The task is to identify which of 11 films that contain aluminium has a band gap of 1.33 eV within 0.09 eV. Candidates are calculated one after another with PBE, using VASP 6.6.1.

The mean nearest-neighbour distance of each candidate, known from earlier calculations, is listed in the following table.

| candidate | crystal structure | film | mean nearest-neighbour distance (Å) |
|---|---|---|---|
| AlCuNCl(11-20) | P3m1 | 9.7 Å | 1.98 |
| AlGa2As2N(010) | Imm2 | 7.7 Å | 2.19 |
| AlCo2Bi(001) | P2_1 | 5.0 Å | 2.42 |
| AlN(110) | zinc blende | 7.8 Å | 1.85 |
| RbAlO2(010) | Pna2_1 | 11.9 Å | 2.03 |
| Al2SbAs(11-20) | P3m1 | 8.4 Å | 2.51 |
| Al2PtRh(110) | P4/mmm | 6.6 Å | 2.58 |
| ZnAl3(111) | Cu3Au type | 9.3 Å | 2.81 |
| AlAg(001) | I4_1/amd | 10.5 Å | 2.86 |
| AlGaO3(11-20) | R3c | 4.9 Å | 1.85 |
| CaAl2InAs(11-20) | P3m1 | 4.4 Å | 2.68 |

Candidates were chosen with reference to earlier results for films that contain aluminium, which show that a larger mean nearest-neighbour distance mostly goes with a smaller band gap.

1. Starting with AlCo2Bi(001), a value of 0.00 eV is obtained.
2. This result is too low, so a crystal with a smaller mean nearest-neighbour distance is taken next: AlCuNCl(11-20), with a mean nearest-neighbour distance of 1.98 Å. It gives 1.35 eV.

This is within the tolerance of the target, 1.33 eV, and this crystal is therefore identified as the one sought. The search ended after two runs.